At which biaxial strain in the (001) plane does the density of Na3Ag3I2O2 (P-4m2) come to 5.491 g/cm³, within 0.010 g/cm³? The question is addressed by calculations with MACE-MPA-0, carried out in MACE. Because the runs were restricted to -2, -1, 0, +1 and +2 %, intermediate settings are not considered here.

Starting at -1 %, the calculation returns 5.537 g/cm³. Given that stretching a crystal usually lowers its density, and that the present value is too high, the setting +1 % follows. Its result is 5.432 g/cm³. Drawing a straight line through the two most recent results puts the target near -0.1 %. The closest setting that can be used, 0 %, yields 5.488 g/cm³. That value is acceptable, and the search is complete.